We search 12 crystals of four elements for one with a minimum direct gap of 5.132 eV, within 0.100 eV. Each candidate is calculated separately with r2SCAN in VASP.

The mean atomic mass of each candidate is already known:

| candidate | structure | mean atomic mass (u) |
|---|---|---|
| HgGeH2O4 | Pmc2_1 | 42.40 |
| Al6GaSbAs6 | Cm | 57.35 |
| KLiSn4Br10 | I422 | 82.49 |
| SnPb2Te2Se | Imm2 | 144.55 |
| Ba2TaBiO6 | R-3 | 76.06 |
| SrSnB2O6 | R-3 | 32.39 |
| AlGaIn2As4 | P-4m2 | 78.25 |
| LaMgInO4 | I4mm | 48.86 |
| Sr2NiTeO6 | C2/m | 45.75 |
| Pb6Te3SeS2 | Pmmm | 147.42 |
| NaHf2BiO6 | P4mm | 68.49 |
| BaZrAl2O6 | R32 | 37.85 |

Earlier results for crystals of four elements show that a higher mean atomic mass mostly goes with a smaller minimum direct gap. This guides the choice.

We start with Al6GaSbAs6, which gives 1.418 eV. That falls short. A lower mean atomic mass should help, so we take SrSnB2O6 with 32.39 u. It yields 5.142 eV. The result meets the target of 5.132 eV, so this is our crystal.